The task: among 10 crystals that contain selenium, find one with a formation energy of -1.415 eV/atom, give or take 0.050 eV/atom. Each candidate is calculated separately with r2SCAN, using GPAW.

The table below gives the mean atomic mass of each candidate, which is known beforehand.

| candidate | mean atomic mass (u) |
|---|---|
| K5CuSe3 (P-62m) | 55 |
| NaAgSe (P4/nmm) | 70 |
| Zr3TiSe2O6 (Pm) | 48 |
| Ge2TeSe (P4/mmm) | 88 |
| CuGe2Te2Se (Imm2) | 90 |
| MgCd2Se2S (P3m1) | 73 |
| Rb2Li2SeS (Pmm2) | 49 |
| ZnAl4CdSe8 (C2) | 66 |
| NaLiTaNbSe6 (Amm2) | 78 |
| NaIn2AgSe4 (I-4) | 85 |

Among crystals that contain selenium, a higher mean atomic mass has mostly gone with a higher formation energy in earlier results, which tells us where to look.

The first candidate is Zr3TiSe2O6. Its formation energy comes out as -2.954 eV/atom.

This is too low, so a crystal with a higher mean atomic mass is chosen next: NaLiTaNbSe6, with a mean atomic mass of 78 u. It gives -0.852 eV/atom.

A linear estimate from the last two results suggests a mean atomic mass of roughly 70 u. We take NaAgSe, whose mean atomic mass of 70 u is nearest, and get -0.654 eV/atom.

This time the rule of thumb failed: NaAgSe took us further from the target. The mean atomic mass alone does not decide the outcome. Since the result exceeds the target, the next candidate has a lower mean atomic mass. This is K5CuSe3 (55 u), which gives -1.014 eV/atom.

That's above the target. Next is Rb2Li2SeS, whose mean atomic mass is lower at 49 u, and it gives -1.390 eV/atom.

This crystal meets the target, and we have found it after five runs.